Biaxial strain in the (001) plane required for a chosen band gap in InHO2 (Pmn2_1)

The aim is to find the biaxial strain in the (001) plane at which InHO2 (Pmn2_1) has a band gap of 1.77 eV to within 0.01 eV, using PBE in SIESTA. The settings open to us are limited to -3.6, -2.4, -1.2 and 0 %.

We started at 0 %, which gives 1.67 eV. The opening run used the end setting and fell short. Only one side of the range is left to try, so the next run uses -2.4 %, giving 1.77 eV. That is within the tolerance of the target, so the search stops here.